### A search among crystals that contain strontium for a crystal with a given Young's modulus

The question is which of 10 crystals that contain strontium has a Young's modulus of 232.87 GPa, within 8.00 GPa. We calculate the Young's modulus for one candidate at a time, with SevenNet-0 in SevenNet.

We begin from values obtained in earlier calculations. The formation energy of each candidate is shown below.

| candidate | structure | formation energy (eV/atom) |
|---|---|---|
| SrSn3Te4 | Pm-3m | -0.65 |
| SrCa6Ge | P4/mmm | -0.12 |
| SrCaHf2O6 | P4/mmm | -3.34 |
| BaSr2Hf3O9 | P-3m1 | -3.41 |
| Ba2SrHf3O9 | P4/mmm | -3.41 |
| KSrHfBiO6 | P4_2/mmc | -2.26 |
| BaSrO4 | Amm2 | -1.85 |
| Sr3MgO4 | P4/mmm | -2.59 |
| SrMnNiAs2 | I-4m2 | -0.63 |
| SrEuNF | R3m | -1.95 |

Among crystals that contain strontium, a higher formation energy mostly goes with a lower Young's modulus, as earlier results show. We use this to choose which candidate to calculate.

The first calculation, for Sr3MgO4, gives 132.17 GPa.

That is too low, so a crystal with a lower formation energy is next: BaSr2Hf3O9, with a formation energy of -3.41 eV/atom. It gives 237.77 GPa.

This value matches the target of 232.87 GPa, so the crystal is the one sought, and we stop here.